Search among films with (111) faces for a crystal with a given ionisation energy

Which of 16 films with (111) faces has an ionisation energy of 6.3 eV, within 0.2 eV? I calculate the ionisation energy candidate by candidate with HSE06@PBE in GPAW. For the structures, I used those obtained earlier by relaxation with PBE. From earlier calculations I already have the band gap for every candidate:

| candidate | crystal structure | film | band gap (eV) |
|---|---|---|---|
| Rb2TeCl6(111) | Fm-3m | 12.2 Å | 3.516 |
| Cd3Cl2F4(111) | – | 10 Å, Cl at the surface | 4.135 |
| Cs2PbCl6(111) | Fm-3m | 12.5 Å | 2.693 |
| C(111) | diamond | 6.2 Å, H-capped | 3.671 |
| Ca2ClF3(111) | – | 13 Å, Cl at the surface | 6.815 |
| Cs2SnCl6(111) | Fm-3m | 18.6 Å | 4.035 |
| CaF2(111) | fluorite | 9.6 Å | 8.643 |
| K2PdCl6(111) | Fm-3m | 17.2 Å | 2.465 |
| Cs2SnI6(111) | Fm-3m | 20.9 Å | 1.113 |
| Si4F(111) | – | 13 Å, H-capped, F at the surface | 1.498 |
| Li2O(111) | antifluorite | 10.7 Å | 4.315 |
| Mg2Ge(111) | antifluorite | 3.7 Å | 1.098 |
| Si(111) | diamond | 15.8 Å, H-capped | 1.504 |
| RbKS(111) | – | 9 Å, K at the surface | 2.756 |
| PbF2(111) | fluorite | 10.4 Å | 5.636 |
| CdF2(111) | fluorite | 15.9 Å | 5.011 |

Among films with (111) faces, a larger band gap has mostly gone with a higher ionisation energy in earlier results. I let this guide my choice.

For the first candidate, CdF2(111), the result is 10.0 eV.

The value is above the target. I move to Cs2SnI6(111), whose band gap is smaller (1.113 eV), and obtain 6.3 eV.

With this crystal the target is met, and I end the search after two runs.